Screening crystals that contain strontium for a target maximum zone-centre phonon frequency without LO shift

Which of 10 crystals that contain strontium has a maximum zone-centre phonon frequency without LO shift of 233.0 cm⁻¹, within 20.0 cm⁻¹? We calculate the maximum zone-centre phonon frequency without LO shift for one candidate at a time with LDA in the unnamed code.

Earlier calculations provide the bulk modulus for all candidates, as listed here.

```
candidate   structure  bulk modulus (GPa)
Sr4ICl7            Pm                45.7
SrBiClO2         Cmcm                53.2
BaSrNb2O6       Fm-3m               202.9
BaSrHf2O6       Fm-3m               183.8
BaSrTiSnO6       Pmm2               164.4
SrSeS              Cc                48.0
SrCaSn2O6      P4/mmm               174.7
SrSn2PbO6      P4/mmm               175.2
Sr2TiNbO6      P4/mmm               200.7
Sr2TiBiO6      P4/mmm               160.8
```

For crystals that contain strontium, earlier results link the two properties. Those with a higher bulk modulus mostly have a higher maximum zone-centre phonon frequency without LO shift. The next candidate is chosen on this basis.

First we calculate Sr2TiNbO6. The maximum zone-centre phonon frequency without LO shift is 778.8 cm⁻¹. The result is above the target. Next is SrSeS, whose bulk modulus is lower, at 48.0 GPa. It gives 320.6 cm⁻¹. This is too high. So a crystal with a lower bulk modulus is next: Sr4ICl7, with 45.7 GPa. It gives 232.0 cm⁻¹. This crystal is the match. The search took three runs.